The search covers 10 crystals that contain zinc, with the goal of a minimum direct gap of 1.91 eV within 0.08 eV. One candidate at a time is calculated with PBE0@PBE, run in GPAW. The calculations start from structures that had previously been relaxed with PBEsol. Each candidate's mean atomic mass, which is already available, is given in the table below.

| candidate | structure | mean atomic mass (u) |
|---|---|---|
| Ba2ZnN2 | I4/mmm | 73.6 |
| MgZnCd2S4 | P222_1 | 55.3 |
| MgZn3O4 | Cm | 35.6 |
| CdZnS2 | Cm | 60.5 |
| Zn2Cd2TeSe3 | Cm | 90.0 |
| MgZnTeSe | R3m | 74.1 |
| Mg2ZnHgS4 | Cm | 55.4 |
| Zn3BeS4 | P3m1 | 41.7 |
| MgZn3O4 | Amm2 | 35.6 |
| ZnCd2HgSe4 | P-4m2 | 100.8 |

Earlier results for crystals that contain zinc show that those with a higher mean atomic mass mostly have a smaller minimum direct gap. This trend guides the choice of the next candidate. The first calculation, for Zn3BeS4, yields a minimum direct gap of 4.65 eV. The result lies above the target, so the next choice is Zn2Cd2TeSe3, with a higher mean atomic mass of 90.0 u. This gives 1.87 eV. This crystal meets the requirement, and the search is complete after two runs.